The question here is at which strain along [100] under uniaxial stress the volume per atom of In3Sb2P (I4/mmm) reaches 26.526 Å³, within 0.008 Å³. Calculations with PBE in VASP are used to answer it. Only the settings -0.8, 0, +0.8 and +1.6 % were available for the runs.

A first run is made at 0 % and gives 26.588 Å³.

It is known that stretching a crystal usually gives it more volume. With the present value too high, the next run therefore uses -0.8 %, which yields 26.531 Å³.

Since this result is close enough to the target of 26.526 Å³, the search ends.